## Share of Cu replaced by Au and the lattice parameter a of CoCu3 (Cmcm)

The task is to find the share of Cu replaced by Au that brings the lattice parameter a of CoCu3 (Cmcm) to 7.31 Å. A deviation of up to 0.01 Å is accepted. We use EAM in LAMMPS. The available settings are 0, 4.17, 8.33 and 16.67 %. No others can be used.

A first run at 0 % gives 7.22 Å. The search started from an extreme setting. That run gave a value that was too low. All remaining settings therefore lie on one side. The next choice was 4.17 %, which gave 7.27 Å.

A linear estimate from the last two runs points to about 7.5 %. We run the closest setting, 8.33 %, and get 7.31 Å. This is within the tolerance, and the search ends.

Each run is listed in the table below, in sequence.

| share replaced (%) | a (Å) |
|---|---|
| 0 | 7.22 |
| 4.17 | 7.27 |
| 8.33 | 7.31 |